## Selecting from crystals that contain barium by longitudinal speed of sound

The search covers 12 crystals that contain barium and looks for a longitudinal speed of sound of 5.242 km/s ± 0.090 km/s. Each candidate gets its own SevenNet-l3i5+D3(BJ) calculation in SevenNet 0.13.0.

The mean atomic mass of every candidate is already known:

```
candidate   structure  mean atomic mass (u)
BaSrCl2F2        Imma                    56
Ba3Hf2SnO9      P-3m1                    69
BaSrZr2O6        Pmm2                    50
Ba3HfSn2O9      P-3m1                    65
Ba2ZrPbO6        I4/m                    67
Ba2Hf7S16         R-3                    81
BaNaHfNbO6      F-43m                    53
BaSrSO            R3m                    68
Ba2ZrPbO6      P4/mmm                    67
BaSrTiSnO6        I-4                    49
Ba2TiPbO6       Fm-3m                    63
BaSrZrTiO6      F-43m                    46
```

For crystals that contain barium, earlier results link a higher mean atomic mass to a lower longitudinal speed of sound in most cases. The search uses this to pick candidates.

For BaSrSO, the first candidate, the calculation gives 4.551 km/s.

The value is too low. Next comes Ba2TiPbO6, with a lower mean atomic mass of 63 u, and it gives 5.872 km/s.

By a straight line through the last two results, the target lies near a mean atomic mass of 65 u. Closest among those left is Ba3HfSn2O9 with 65 u, and it gives 6.153 km/s.

The rule of thumb fails for Ba3HfSn2O9, whose result lies further from the target. Other factors than the mean atomic mass matter too. Since the value is too high, we choose Ba2ZrPbO6 (I4/m), whose mean atomic mass is higher at 67 u. Its result is 5.270 km/s.

The value falls within the tolerance, which makes this the crystal the search looks for.